Target density of In5Sb2As2P (R3m): scan over biaxial strain in the (0001) plane

The density of In5Sb2As2P (R3m) was to be brought to 5.31 g/cm³, within 0.01 g/cm³, by choice of the biaxial strain in the (0001) plane. The runs used PBE in VASP. Only the settings -1, 0, +1 and +2 % were available for the runs.

A first run at 0 % gave 5.24 g/cm³. Because stretching a crystal usually lowers its density and the value so far was too low, the setting −1 % was tried next. It gave 5.31 g/cm³. With this the target was reached within the tolerance. The search took two runs in total.